Which of 11 films that contain barium reaches an ionisation energy of 4.44 eV, within 0.20 eV? We compute candidates one by one using PBE in Quantum ESPRESSO. Earlier calculations supply the band gap of the candidates. They appear in the following table.

| candidate | crystal structure | film | band gap (eV) |
|---|---|---|---|
| Ba2SO(11-20) | P3m1 | 9.2 Å | 2.1 |
| BaAgO2(001) | Cmcm | 4.4 Å | 0.2 |
| BaWO4(001) | I4_1/a | 12.9 Å | 4.5 |
| Ba2InBi(110) | Amm2 | 7.2 Å | 0.2 |
| Ba2AgSb(110) | Heusler | 11.8 Å | 0.2 |
| Ba3Cd2As4(010) | C2/m | 4.7 Å | 0.4 |
| BaSrZr2O6(100) | I-42m | 11.8 Å | 3.5 |
| Ba2PbO4(001) | I4/mmm | 6.7 Å | 1.4 |
| BaCuP(11-20) | P6_3/mmc | 4.2 Å | 0.8 |
| BaBrCl(100) | P4/nmm | 9.9 Å | 4.7 |
| BaSrH4(101) | P4/mmm | 3.5 Å | 2.5 |

Among films that contain barium, a larger band gap mostly goes with a higher ionisation energy, according to earlier results. The search uses this to pick candidates.

First candidate: BaBrCl(100). Its ionisation energy comes out at 6.75 eV.

Above target, so a smaller band gap is next: Ba2SO(11-20) (2.1 eV) gives 3.89 eV.

From the last two results, a straight line places the target at a band gap of about 2.6 eV. BaSrH4(101), with 2.5 eV, lies closest and yields 4.39 eV.

This crystal fits 4.44 eV, so the search closes after three runs.